The task is to find, among 15 crystals that contain mercury, a crystal whose density is 5.792 g/cm³ to within 0.400 g/cm³. Candidates are computed one by one with PBE in VASP 6.6.1. As a guide, the following table lists the mean atomic mass of each candidate, which is known beforehand.

```json
[
  {"candidate": "HgOs (CsCl type)", "mean atomic mass (u)": 195.41},
  {"candidate": "SrHgN (Pmmm)", "mean atomic mass (u)": 100.74},
  {"candidate": "TaHg2 (CdI2 type)", "mean atomic mass (u)": 194.04},
  {"candidate": "BaHgI4 (P-6m2)", "mean atomic mass (u)": 140.92},
  {"candidate": "TlHg3S2 (Pmm2)", "mean atomic mass (u)": 145.04},
  {"candidate": "Cd5HgTe6 (P-4m2)", "mean atomic mass (u)": 127.35},
  {"candidate": "Hg2Ru (cubic Laves)", "mean atomic mass (u)": 167.42},
  {"candidate": "Hg3P2 (R32)", "mean atomic mass (u)": 132.74},
  {"candidate": "AgHgF3 (cubic perovskite)", "mean atomic mass (u)": 73.09},
  {"candidate": "CaHg (CsCl type)", "mean atomic mass (u)": 120.33},
  {"candidate": "In2Hg2IBr3 (P4/mmm)", "mean atomic mass (u)": 124.68},
  {"candidate": "Zn2Be5Cd2HgTe10 (Cm)", "mean atomic mass (u)": 93.86},
  {"candidate": "HgO (P6/mmm)", "mean atomic mass (u)": 108.29},
  {"candidate": "Pr4Hg (P-3m1)", "mean atomic mass (u)": 152.85},
  {"candidate": "HgTe (P6/mmm)", "mean atomic mass (u)": 164.09}
]
```

In earlier results for crystals that contain mercury, candidates with a higher mean atomic mass have mostly had a higher density, which points the search in a useful direction.

1. For the first candidate, Hg3P2, the calculation gives 6.945 g/cm³.
2. The result lies above the target. We therefore move to In2Hg2IBr3, with a lower mean atomic mass of 124.68 u, and obtain 4.458 g/cm³.
3. A linear estimate based on the last two results suggests a mean atomic mass of about 129.00 u. We therefore calculate Cd5HgTe6, whose mean atomic mass of 127.35 u is the nearest remaining, and find 5.811 g/cm³.

The search is therefore over: this crystal meets the requirement.